How the thickness of a film with (110) faces must be set to reach the wanted ionisation energy in BP (zinc blende)

Problem: at which thickness of a film with (110) faces does the ionisation energy of BP (zinc blende) reach 5.530 eV, to within 0.004 eV? This is answered by calculations with PBE in PySCF. Calculations can only be run at the following settings: 6.4, 11.3, 16.1 and 20.9 Å.

Run 1 at 6.4 Å: 5.781 eV. The first run, at the outermost setting, gave a value that is too high. With that, the search can only move in one direction. Next comes 11.3 Å, with a result of 5.590 eV. Continuing in the same direction, at 16.1 Å the result is 5.538 eV. The last step went the right way but not far enough, so we go on to 20.9 Å. It gives 5.529 eV. That is close enough to the target, so we stop here.